Biaxial strain in the (0001) plane required for a target strain normal to the plane in LiAlO2 (R-3m)

The target is a strain normal to the plane of 0.25 % for LiAlO2 (R-3m), within 0.06 %, and the setting to be found is the biaxial strain in the (0001) plane. All runs use PBEsol in the unnamed code. Calculations can be run only at the following settings: -2.4, -1.2, +1.2 and +2.4 %.

We start at +2.4 %, which gives −0.58 %. With the result too low, the choice of the next setting follows from the fact that a crystal that is stretched in a plane usually gets thinner across it. Running −1.2 % gives 0.28 %. This is within the tolerance, so the search ends here after two runs.